### A screen of crystals that contain magnesium for a chosen effective hole mass

Among 8 crystals that contain magnesium, we look for an effective hole mass of 0.21 mₑ within 0.05 mₑ. Candidates are run one after another with optB86b-vdW in VASP. Geometries were relaxed with PBEsol before the runs reported here. The table below lists the minimum direct gap for each candidate, as known from earlier calculations.

```
candidate,structure,minimum direct gap (eV)
Mg2GeO4,P-3m1,3.53
Mg3Cd4Te6Se,Cm,1.24
MgZn2O3,P3m1,1.34
Mg2SnS3,Immm,1.15
Mg5Cd2O7,C2/m,2.53
KLuMgH6,P3m1,2.40
Mg5Zn2O7,C2/m,3.49
Mg2Cd2Te3Se,C2,1.42
```

Earlier results for crystals that contain magnesium show that those with a larger minimum direct gap mostly have a larger effective hole mass. This guides the choice of candidates.

For Mg5Cd2O7, the first candidate, the result is 1.50 mₑ. Above target, so we choose a smaller minimum direct gap. Mg2Cd2Te3Se (1.42 eV) gives 0.30 mₑ. The linear estimate from the last two results is a minimum direct gap of about 1.34 eV. MgZn2O3, with 1.34 eV, is nearest among those left and gives 0.84 mₑ. The rule of thumb fails for MgZn2O3, whose result moved away from the target. Minimum direct gap is not everything, so we keep going. With the result too high, we turn to Mg2SnS3, which has a smaller minimum direct gap (1.15 eV). Result: 0.24 mₑ. Here the search ends, since this is the crystal that was looked for.